The band gap of 10 crystals that contain aluminium is not yet known. One with 0.6 eV, within 0.1 eV, is wanted. They are calculated one at a time with PBEsol in Quantum ESPRESSO. Before these calculations, all crystal structures had been relaxed with LDA. The mean atomic mass of each candidate is already known:

```json
[
  {"candidate": "ScAl2InO6 (R3)", "mean atomic mass (u)": 31.0},
  {"candidate": "Zn5Al3 (F222)", "mean atomic mass (u)": 51.0},
  {"candidate": "GaAlN2 (P3m1)", "mean atomic mass (u)": 31.2},
  {"candidate": "AlAgO2 (R-3m)", "mean atomic mass (u)": 41.7},
  {"candidate": "Al4CuRu (Cmmm)", "mean atomic mass (u)": 45.4},
  {"candidate": "Al2InAs3 (I-4m2)", "mean atomic mass (u)": 65.6},
  {"candidate": "AlGa3AsPN2 (Cm)", "mean atomic mass (u)": 46.3},
  {"candidate": "Al2In2Sb3P (R3m)", "mean atomic mass (u)": 85.0},
  {"candidate": "AlGa3P2N2 (Cmm2)", "mean atomic mass (u)": 40.8},
  {"candidate": "Al3AsP2 (Imm2)", "mean atomic mass (u)": 36.3}
]
```

Earlier results on crystals that contain aluminium give a trend. Where the mean atomic mass is higher, the band gap is mostly smaller. The choice of candidate follows it.

The search starts with GaAlN2, whose band gap is 3.0 eV. That is too high. The next candidate has a higher mean atomic mass. It is Al2InAs3, at 65.6 u, and it gives 1.1 eV. This is above the target. A candidate with a higher mean atomic mass is needed, and Al2In2Sb3P (85.0 u) is chosen. It gives 0.0 eV. Nothing was found in three runs. By the search rule and the results so far, the mean atomic mass of the wanted crystal lies between 65.6 u and 85.0 u. No candidate left to try falls there. The closest was Al2InAs3's, 1.1 eV.